Search over pressure for a set mean nearest-neighbour distance in CoSi2 (fluorite)

CHGNet 0.3.0 calculations in the chgnet package are used to find the pressure that gives CoSi2 (fluorite) a mean nearest-neighbour distance of 2.2935 Å. A result within 0.0010 Å counts as a match. No setting other than 0, 2, 4 and 6 GPa is open for a run.

Starting at 0 GPa gives a value of 2.3223 Å. The value so far is too high. It is known that pressure usually brings the atoms closer together. The next setting is therefore 2 GPa. It gives 2.3166 Å. Not far enough yet. The next setting is 4 GPa, further in the same direction. It gives 2.3010 Å.

The last change moved the value the right way. Going further, to 6 GPa, gives 2.2932 Å. This is within the tolerance of the target. The search ends. By interpolation, exactly 2.2935 Å corresponds to about 5.92 GPa.